# A crystal with a set band gap among crystals that contain oxygen

Among 15 crystals that contain oxygen, one with a band gap of 1.5 eV, within 0.1 eV, is sought. Each candidate gets a separate WC calculation in SIESTA 5.4.2. Earlier calculations provide these formation energies for the candidates:

| candidate | formation energy (eV/atom) |
|---|---|
| Nb2MoO8 (Cmm2) | -2.47 |
| TaNbP2O10 (P4mm) | -2.54 |
| K2TaNbO6 (Fm-3m) | -2.79 |
| TiO2 (P6_222) | -3.09 |
| SrMn4O8 (R-3m) | -2.16 |
| TaNbAg2O6 (R3) | -2.11 |
| Li3AlGa2S5O (Cm) | -1.25 |
| ScGa3O6 (R3) | -2.34 |
| Ba2ZrTiO6 (Amm2) | -3.45 |
| TaNbH2O6 (R-3) | -2.14 |
| MnRuO3 (R3c) | -1.36 |
| Ba2LaSbO6 (C2/m) | -2.72 |
| Ga2InCu3O6 (C2/m) | -1.27 |
| Sr3PbO (Pm-3m) | -1.67 |
| ZrWO5 (I4mm) | -2.65 |

Earlier results for crystals that contain oxygen show that a higher formation energy mostly goes with a smaller band gap. This guides the choice.

For TiO2, the first candidate, the band gap comes out as 3.4 eV. This is too high, so the next candidate has a higher formation energy: TaNbAg2O6, at -2.11 eV/atom. It gives 1.5 eV. With this result, the crystal sought is found after two runs.